Worked example: finding the share of O replaced by F at which TiSiO4 (Cmmm) reaches a chosen lattice parameter a

Let us find the share of O replaced by F at which TiSiO4 (Cmmm) reaches a lattice parameter a of 6.2587 Å, to within 0.0200 Å. We try settings one at a time, calculating each with MACE 0.3.16 at the MACE-MPA-0+D3(BJ) level. For this exercise, a calculation can be done at 0, 6.25, 12.5 and 25 %, but not in between or beyond these values.

We start at 6.25 %. The result is 6.3111 Å. Since the result is too high and one point says nothing about the trend, we also try 25 %. This gives 7.0737 Å.

Since the last step took us further from the target, we go the other way to 0 %. This gives 6.2142 Å. Neither 0 % nor 6.25 % gives a result within the tolerance, although the target of 6.2587 Å lies between them and they are neighbouring settings. The nearer one is 0 %, at 6.2142 Å. If we join the two results with a straight line, the target is reached at about 2.9 %.